## Finding the biaxial strain in the (001) plane that gives GaAl3N4 (P-43m) the wanted band gap

The question here is at which biaxial strain in the (001) plane the band gap of GaAl3N4 (P-43m) reaches 3.25 eV, within 0.01 eV. Calculations with PBEsol in VASP 6.6.1 are used to answer it. Runs are possible at -3, -2, -1 and 0 % and at no other setting.

The search begins at 0 %. The result is 3.31 eV. The starting setting sat at the edge of what is available, and the value it produced is too high. That leaves only settings on one side. Running -2 % next gives 3.18 eV.

A straight line through the last two runs reaches the target at about -0.9 %. The nearest available setting is -1 %, which gives 3.25 eV. The value falls within the tolerance of the target, which completes the search in three runs.